**Target volume per atom for BaSnO3 (cubic perovskite) through adjustment of the strain along [001] under uniaxial stress**

We want to find the strain along [001] under uniaxial stress at which BaSnO3 (cubic perovskite) has a volume per atom of 14.617 Å³, give or take 0.006 Å³. The runs use PBE in Quantum ESPRESSO. Keep in mind that calculations can be run only at -1.5, -1, -0.5 and 0 %, so the answer has to be one of these settings.

At −1 %, the first calculation gives 14.580 Å³. The result so far is too low, and stretching a crystal usually gives it more volume. On that basis the search continues with 0 %, which returns 14.659 Å³. From the last two runs, a linear estimate gives about −0.53 %. At −0.5 %, the nearest available setting, the result is 14.619 Å³. The search stops at −0.5 %, where the result of 14.619 Å³ meets the target. It took three runs in all.